We look for a crystal with a volume per atom of 21.831 Å³, within 0.300 Å³, among 11 crystals of space group Cmmm. Each candidate is calculated separately with PET-OMat-S, using UPET. The following table lists the candidates together with their known mean atomic mass.

| candidate | mean atomic mass (u) |
|---|---|
| Fe9Pt2Ge | 80 |
| Re3MoO12 | 53 |
| Al4CuIr | 61 |
| Hf3SnO8 | 65 |
| HfSnO4 | 60 |
| TaV4RuO12 | 38 |
| Co3Rh | 70 |
| InAu | 156 |
| MnGeO4 | 32 |
| Y2AlGaPt8 | 153 |
| YCoIr4 | 153 |

The search is guided by a trend seen in earlier results for crystals of space group Cmmm, where a higher mean atomic mass mostly comes with a larger volume per atom. Starting with Re3MoO12, we obtain 13.678 Å³. The result lies below the target, so the next choice is InAu, with a higher mean atomic mass of 156 u. This gives 21.688 Å³. Its result matches the target of 21.831 Å³ within the tolerance, so the search stops after two runs with this crystal.